# NbSi5C6 (P3m1): biaxial strain in the (0001) plane required for a given density

For NbSi5C6 (P3m1), the biaxial strain in the (0001) plane giving a density of 3.969 g/cm³, to within 0.010 g/cm³, was sought through a series of calculations with PBEsol in the unnamed code. Calculations could be carried out only at -1.6, -0.8, 0, +0.8 and +1.6 %.

At 0 %, the starting point, the result was 3.865 g/cm³. The result up to this point was too low. Because stretching a crystal usually lowers its density, the setting was changed to -0.8 %. This gave 3.918 g/cm³.

A straight line through the last two runs reached the target at about -1.57 %. The nearest available setting, -1.6 %, gave 3.971 g/cm³. This was within the tolerance, and the search ended.